We want to find the biaxial strain in the (0001) plane at which Hf8C5 (R-3m) has a mean nearest-neighbour distance of 2.286 Å, to within 0.002 Å. The calculations are done with r2SCAN in VASP 6.6.1. Each run must use one of the settings -2, -1, 0, +1 and +2 %. Other settings are not available.

We begin with 0 %, which yields 2.267 Å. Known from physics: stretching a crystal usually moves its atoms apart. With the current value too low, the search moves to +2 % and obtains 2.286 Å. Since this value is within the tolerance, we stop here, after two runs.